**Search over pressure for a target lattice parameter b in SnH20Se2C8Cl4 (P2_1/c)**

The aim is to find the pressure at which the lattice parameter b of SnH20Se2C8Cl4 (P2_1/c) reaches 11.2229 Å, within 0.0200 Å. This is determined by calculations with r2SCAN+D3(BJ)-ATM in the unnamed plane-wave code. No settings other than 0, 0.5, 1 and 2 GPa are accessible in the calculations.

The first setting tested was 0 GPa, giving 11.5194 Å. As the result is too high and pressure usually shortens the lattice parameters, the search was moved accordingly. With 1 GPa, 11.2288 Å was obtained. This is within the tolerance of the target, and the search was ended after two runs.